We calculate the density of 14 crystals of space group P2/m with EAM in LAMMPS 22 Jul 2025, one candidate at a time, until one comes within 0.30 g/cm³ of 16.56 g/cm³.

The table below lists the mean atomic mass of each candidate, which is already known.

| candidate | mean atomic mass (u) |
|---|---|
| Ni3CuPt2 | 105.0 |
| Ta3Mo | 159.7 |
| Fe2CoCu | 58.5 |
| FeCoNiPt | 92.1 |
| FeCo2Ni | 58.1 |
| Co3Ni5 | 58.8 |
| FeCo2Pd | 70.0 |
| FeNi2Pt | 92.1 |
| FeCo2Pt | 92.2 |
| Co2AgPd | 83.0 |
| AgW3 | 164.8 |
| CoNiPt | 104.2 |
| NiCu5 | 62.7 |
| Co4NiCu2Pt | 77.1 |

The search draws on a trend seen in earlier results for crystals of space group P2/m: a higher mean atomic mass mostly comes with a higher density.

Our first calculation is for Ta3Mo, with a result of 15.32 g/cm³.

That is too low, so we move to a crystal with a higher mean atomic mass: AgW3, at 164.8 u. It gives 16.46 g/cm³.

Since the value is within the tolerance, this is the crystal the search was meant to find.